This memo tracks a search on MoB (I4_1/amd). The strain along [110] under uniaxial stress is varied until the density is 8.549 g/cm³ within 0.007 g/cm³. All runs use PET-MAD-S 1.6 in UPET. The calculations cover -1, 0, +1 and +2 %. No other settings are available.

Start at 0 %. Result: 8.599 g/cm³. Current result: too high. From physics, stretching a crystal usually lowers its density. So the search moves to +2 %. Result: 8.505 g/cm³. A straight line through the last two runs reaches the target at about +1.1 %. The nearest available setting is +1 %. It gives 8.552 g/cm³. That meets the target of 8.549 g/cm³ within the tolerance. No further runs are needed.

For reference, each run is listed below in sequence.

| strain (%) | density (g/cm³) |
|---|---|
| 0 | 8.599 |
| 2 | 8.505 |
| 1 | 8.552 |